Target: a strain normal to the plane of 0.31 % for Na3Sb (P6_3/mmc), with a tolerance of 0.03 %. We vary the biaxial strain in the (0001) plane and calculate each case with PBEsol in VASP. Any run has to use one of -1.5, -0.75, +0.75 and +1.5 %. Settings in between are not available.

We start at +0.75 % and get -0.14 %.

We are too low at the moment. We know that a crystal that is stretched in a plane usually gets thinner across it. That points to -1.5 %, which gives 0.31 %. This is close enough to 0.31 %, within the tolerance. The search ends after two runs.